### Searching among crystals of three elements for a given band gap

One at a time, candidates from 13 crystals of three elements are calculated with r2SCAN in Quantum ESPRESSO, until one shows a band gap of 5.432 eV within 0.200 eV. The geometries come from an earlier relaxation with LDA. For each candidate, the mean atomic mass is already known:

```
candidate  structure  mean atomic mass (u)
KNO3            Pnma                 20.22
AlB2N3        P6_3mc                 15.10
ZrVSi2        Pmn2_1                 49.58
TaNbN2          Imm2                 75.47
K2BrCl          R-3m                 48.39
Y3C2Br         P-3m1                 61.77
CrWB2           Amm2                 64.36
WMoN2             Cm                 76.95
Na3ICl2        P-6m2                 44.46
TiTaSi4       P2_1/m                 56.86
ZrMoN2         P-3m1                 53.80
Fe3OsC4           R3                 50.73
Zr2HfO6         Immm                 50.77
```

The choice is guided by a trend seen in earlier results for crystals of three elements: those with a higher mean atomic mass mostly show a smaller band gap.

1. The first candidate is Zr2HfO6, with a band gap of 4.008 eV.
2. To bring the value up, a crystal with a lower mean atomic mass is chosen: K2BrCl, at 48.39 u. It gives 5.430 eV.

With this result the target is met, and the search among the crystals is complete.